This section searches for the biaxial strain in the (001) plane that gives HfTi3O8 (Pm) a minimum direct gap of 3.31 eV, with a tolerance of 0.02 eV. All runs use PBE, as implemented in CP2K 2026.2. The geometries were taken from an earlier relaxation with PBEsol. The available settings are limited to -2, -1, 0, +1 and +2 %.

A first calculation at 0 % gives 3.18 eV. Being below the target, this result alone does not show which way to move. A run at −1 % gives 3.26 eV.

The last two runs, joined by a straight line, point to about −1.6 %. At −2 %, the nearest available setting, the result is 3.31 eV. This meets the target of 3.31 eV within the tolerance, and no further runs are needed.